Tuning the formation energy of Sr3CdFe2O6 (C2/m) by share of Sr replaced by Ba

To find the share of Sr replaced by Ba at which the formation energy of Sr3CdFe2O6 (C2/m) comes to -1.8182 eV/atom within 0.0040 eV/atom, we ran PBE calculations in GPAW 26.7.0. The possible settings were 0, 33.3, 66.7 and 100 %, and runs were restricted to these.

At 66.7 %, the first calculation gave -1.7884 eV/atom. The value was above the target. Since the direction was not yet known, we tried 33.3 % next and got -1.8185 eV/atom. This was within the tolerance, so the search ended after two runs.